Among 10 crystals of space group P-43m that contain tellurium, a crystal with a volume per atom of 34.36 Å³, within 0.50 Å³, is sought. Each candidate is calculated in turn with WC using SIESTA.

Known values of mean atomic mass for all candidates are given below.

```
candidate  mean atomic mass (u)
Mg3HgTe4                   98.0
VCu3Te4                    94.0
Zn3PbTe4                  114.2
MgHg3Te4                  142.1
Zn4TeS3                    60.7
Hg4Te3S                   152.2
TaCu3Te4                  110.2
Cd3PbTe4                  131.9
ZnCd3Te4                  114.1
Hg3PbTe4                  164.9
```

Among crystals of space group P-43m that contain tellurium, those with a higher mean atomic mass have mostly had a larger volume per atom in earlier results, and the search uses this as a guide. The search starts with Zn3PbTe4, which gives 32.05 Å³. Since the value falls short of the target, a crystal with a higher mean atomic mass is chosen next. This is MgHg3Te4, at 142.1 u, which gives 34.65 Å³. This lies inside the tolerance, which identifies this crystal as the one sought.